The search covers 10 crystals of four elements, with a target volume per atom of 30.8 Å³ and a tolerance of 0.4 Å³. Calculations are made with PET-MAD-S 1.6+D3(BJ) in UPET, one candidate at a time.

Known values of the mean atomic mass for all candidates are as follows.

```
candidate           mean atomic mass (u)
In2Sb2Te3Se3 (Cm)                 109.29
Y2Sc3In2N7 (Imm2)                  45.74
ZrHf3Sn4S16 (P2/m)                 67.27
AlGa2InP4 (Cm)                     50.64
Sb2SeSI2 (Pmn2_1)                 101.39
SrCa2AsN (P4/mmm)                  51.34
Al4SbAs2P (Pm)                     51.31
Rb2InAgCl6 (Fm-3m)                 60.63
Na3Li3I2Cl4 (P2/m)                 40.45
Bi3SbTe4Se2 (Pm)                  141.70
```

For crystals of four elements, earlier calculations indicate that the volume per atom is mostly larger where the mean atomic mass is higher. Candidates are selected with this in mind. For SrCa2AsN, the first candidate, the volume per atom comes out as 22.6 Å³. This is too low, so a crystal with a higher mean atomic mass is taken next: Sb2SeSI2, with 101.39 u. It gives 31.0 Å³. The crystal sought is thus identified after two runs.